### Finding the strain along [0001] under uniaxial stress that sets the volume per atom of Na4LiF5 (R-3m)

Here the strain along [0001] under uniaxial stress is varied until the volume per atom of Na4LiF5 (R-3m) lies within 0.01 Å³ of 11.65 Å³. Every run uses PBEsol and the program Quantum ESPRESSO. The calculations can be carried out only at the following settings: -0.5, 0, +0.5 and +1 %.

A first calculation at 0 % yields 11.62 Å³. Our value is too low at this stage. Since stretching a crystal usually gives it more volume, the next setting to try is +1 %, and it gives 11.68 Å³. The straight line through the last pair of points crosses the target at about +0.50 %, so the next run is at +0.5 %, the nearest setting. It yields 11.65 Å³. That result is close enough to the target of 11.65 Å³, and the search ends after three runs.